At which pressure does CaSn2PbO6 (Amm2) attain a band gap of 1.77 eV, within 0.01 eV? The question was addressed by a series of PBE calculations in GPAW. Of all conceivable settings, runs are possible only at 0, 2, 4 and 8 GPa.

An initial calculation at 0 GPa resulted in 1.59 eV. The first run was made at the extreme end of the available settings, and its result was too low. Only settings on one side therefore remain, and 2 GPa was taken next. It gave 1.65 eV.

The change was in the right direction but insufficient, and 8 GPa was therefore tried next, yielding 1.77 eV. With this result inside the tolerance, the search was concluded after three runs.